# A search for a given maximum zone-centre phonon frequency without LO shift among crystals that contain hafnium

The goal is a maximum zone-centre phonon frequency without LO shift of 181 cm⁻¹, within 20 cm⁻¹. There are 9 crystals that contain hafnium to choose from, and each is calculated with r2SCAN in VASP only when needed.

For every candidate, the mean atomic mass is already available:

```
candidate,structure,mean atomic mass (u)
HfAl,WC type,102.74
CaHfN2,R-3m,61.65
Hf3SnO8,Cmmm,65.18
KHfTiBiO6,F-43m,57.04
YZrHf2,Pmm2,134.28
HfPtGe,half-Heusler,148.73
HfSi,Cmcm,103.29
ZrHfB2,P4/mmm,72.83
Hf2CN,P4/mmm,95.75
```

Among crystals that contain hafnium, earlier results show that a higher mean atomic mass mostly goes with a lower maximum zone-centre phonon frequency without LO shift. We use this to choose the next candidate. The search begins with Hf3SnO8, whose maximum zone-centre phonon frequency without LO shift is 700 cm⁻¹. The result is too high, so the search moves to a higher mean atomic mass. For HfPtGe, with 148.73 u, the value is 182 cm⁻¹. That is within the tolerance, so this crystal is the answer, found after two runs.